The task is to tune the biaxial strain in the (0001) plane for ScAlO3 (R3c) until its minimum optical phonon frequency is 223.80 cm⁻¹, give or take 1.00 cm⁻¹. Each run is a rigid-ion Morse calculation in LAMMPS. The setting is limited to a fixed set. It can take -1.5, 0, +1.5 and +3 %, and nothing in between.

At +3 %, the first run gives 193.30 cm⁻¹. As the first run was made at an end of the range and fell short, there is just one direction left to explore. Trying +1.5 % gives 206.09 cm⁻¹.

The last two runs define a straight line. It meets the target at roughly -0.6 %. At 0 %, the nearest setting, we get 216.10 cm⁻¹. The linear estimate from the last two runs is about -1.2 %. We take -1.5 %, the closest available setting. The result is 223.11 cm⁻¹. This is within the tolerance. The search ends after four runs.